Task: find the thickness of a hydrogen-capped film with (111) faces at which the minimum direct gap of C (diamond) reaches 3.24 eV, within 0.03 eV. Each trial is an HSE06 calculation in VASP 6.6.1. Before these calculations, the structures had been relaxed with another method, PBEsol. Runs can only be set up at the following settings: 4.1, 8.2, 12.3 and 16.4 Å.

The first run, at 4.1 Å, gives 3.85 eV. Since the starting setting was an extreme one and its result came out too high, the search can only move in one direction. Trying 8.2 Å gives 3.54 eV. The last step went the right way but not far enough, so the next run is at 16.4 Å. It gives 3.24 eV. This result lies within the tolerance, and the search ends here.